Calculations with Tersoff in LAMMPS 22 Jul 2025 are carried out at several values of the biaxial strain in the (010) plane until the volume per atom of SiGe (Pmma) lies within 0.05 Å³ of 21.90 Å³. Results can be obtained at 0, +1, +2 and +3 % and at no other setting.

At 0 %, the starting point, the result is 21.27 Å³.

The value so far is too low. Since stretching a crystal usually gives it more volume, the next setting is +1 %, which gives 21.59 Å³.

A linear estimate from the last two results places the target near +2.0 %. The closest setting that can be used is +2 %, which yields 21.90 Å³.

That result lies within the tolerance, and the search is complete.